For BaTe (rock salt), we search for the biaxial strain in the (001) plane that brings the strain normal to the plane to 0.46 % within 0.04 %. Each run is a PBEsol calculation in GPAW. For this question the available settings are -2, -1, +1 and +2 %. Intermediate values cannot be run.

We start at +2 % and obtain -0.44 %. The result so far is too low, and a crystal that is stretched in a plane usually gets thinner across it. On that basis the search continues with -1 %, which returns 0.22 %.

Drawing a straight line through the last two results, we expect the target at about -2.1 %. The nearest setting we can use is -2 %, and it gives 0.44 %. This is within the tolerance, so the search ends here.